Setting the lattice parameter c of AlInAs2 (P-4m2) through the pressure

The aim is to find the pressure at which AlInAs2 (P-4m2) has a lattice parameter c of 5.783 Å, to within 0.010 Å. Calculations use PET-OMAD-S in UPET. Runs are possible only at 0, 2, 4, 6 and 8 GPa.

First run: 0 GPa, giving 5.895 Å.

The last result is too high, and pressure usually shortens the lattice parameters. The next setting is 4 GPa. It yields 5.779 Å.

The target is met within the tolerance, and the search is complete.